# Strain along [11-20] under uniaxial stress as a control on the volume per atom of LaTiAl4 (P6/mmm)

The task is to find the strain along [11-20] under uniaxial stress at which the volume per atom of LaTiAl4 (P6/mmm) reaches 19.996 Å³, within 0.020 Å³, using rev-vdW-DF2 calculations in VASP 6.6.1. Only the settings 0, +1.5, +3 and +4.5 % were available for the runs.

The search begins at +4.5 %, with a result of 20.427 Å³. The value so far is too high. Since stretching a crystal usually gives it more volume, the next setting is +1.5 %, which gives 20.127 Å³.

The last two runs, joined by a straight line, point to about +0.2 %. The run is made at 0 %, the nearest available setting, with a result of 19.990 Å³. With this value inside the tolerance, the search stops after three runs.